**Finding a set Young's modulus among crystals that contain indium**

Among 11 crystals that contain indium, which one has a Young's modulus of 248 GPa, within 9 GPa? SevenNet-l3i5+D3(BJ) calculations in SevenNet are run for one candidate at a time. The table below gives the mean nearest-neighbour distance of every candidate. These values come from earlier calculations.

```
candidate          mean nearest-neighbour distance (Å)
GaInSeS (Pm)                                    2.4829
GaInTe2 (P-6m2)                                 2.6909
YAl2InO6 (Imm2)                                 1.9520
In6Te4SeS (Cm)                                  2.7642
AlIn2N3 (Immm)                                  2.1675
AlIn3As4 (P3m1)                                 2.5761
InBiTeSe2 (R3m)                                 2.8873
Ga3In5Te3Se5 (Cm)                               2.6139
In8Te3Se3S2 (Pm)                                2.6771
Ga3In4As7 (R3m)                                 2.5366
Y2GaInN4 (P-42m)                                2.0941
```

For crystals that contain indium, earlier results indicate that the Young's modulus is mostly lower where the mean nearest-neighbour distance is larger. The search uses this to decide which candidate to try.

The first candidate is In6Te4SeS. Its Young's modulus is 29 GPa. Too low, so the search moves to a smaller mean nearest-neighbour distance. YAl2InO6 has 1.9520 Å and gives 249 GPa. This crystal meets the target. Done.